This search aims to find which of 17 crystals of three elements reaches a shear modulus of 17 GPa, to within 1 GPa. The calculations use Stillinger-Weber in LAMMPS, one crystal after another. Each candidate's mean nearest-neighbour distance has been calculated before, and those values are collected below.

```
candidate,mean nearest-neighbour distance (Å)
Cd4SeS3 (P-43m),2.5431
Hg5Te4Se (R3m),2.7448
Hg5TeS4 (I-4m2),2.5654
Cd7Se3S4 (R3m),2.5474
HgCdTe2 (Cm),2.7992
Zn3Te2Se (Imm2),2.5250
Hg6Se5S (R3),2.5933
Zn5Te4S (R3m),2.5479
Cd7Se2S5 (R3m),2.5390
Hg3Se2S (I-4m2),2.5886
Zn5Te4Se (Imm2),2.5684
ZnCd2Te3 (C2),2.7121
Zn5TeS4 (R3m),2.3725
ZnCd3Te4 (Pm),2.7252
Cd4HgSe5 (Cm),2.6205
Zn5Cd3S8 (Pm),2.3744
Zn3TeSe2 (Imm2),2.4942
```

In earlier calculations on crystals of three elements, a larger mean nearest-neighbour distance has mostly been accompanied by a lower shear modulus, which gives the search a sensible direction. For Hg5TeS4, the first crystal tried, the result is 20 GPa. Since the value is above the target, the search moves to a crystal with a larger mean nearest-neighbour distance, namely Cd4HgSe5 (2.6205 Å), which gives 28 GPa. Against expectation, Cd4HgSe5 takes the value away from the target. The mean nearest-neighbour distance alone cannot decide the matter, and the search goes on. Being too high, the result points towards a larger mean nearest-neighbour distance, so HgCdTe2 is tried next. Its mean nearest-neighbour distance is 2.7992 Å, and it yields 17 GPa. This result is close enough to the target of 17 GPa, which makes this crystal the one sought.